At what strain along [1-100] under uniaxial stress does the density of Al2Ga2Cu7 (P-6m2) reach 7.27 g/cm³, within 0.01 g/cm³? Calculations with PET-MAD-S 1.6 in UPET answer the question. Runs were possible at a fixed set of values, namely 0, +1, +2 and +3 %.

We start at +1 %. The result is 7.34 g/cm³. A known effect guides the next step: stretching a crystal usually lowers its density. The value so far is too high. So the search moves to +2 %. That run gives 7.31 g/cm³. Following a straight line through the last two points leads to about +3.3 %. The nearest setting on offer is +3 %, and it yields 7.27 g/cm³. It lies within the tolerance of the target. No further run is needed.